Biaxial strain in the (001) plane as a means to set the volume per atom of Si2Ge (Imm2)

LDA calculations with CP2K locate the biaxial strain in the (001) plane giving Si2Ge (Imm2) a volume per atom of 20.440 Å³ (tolerance 0.030 Å³). The accessible settings are restricted to -0.8, 0, +0.8 and +1.6 %.

At 0 %, the result is 20.236 Å³. With the value too low, the next step follows from physics: stretching a crystal usually gives it more volume. Hence +0.8 %, giving 20.438 Å³. This meets the target of 20.440 Å³ within tolerance, ending the search after two runs.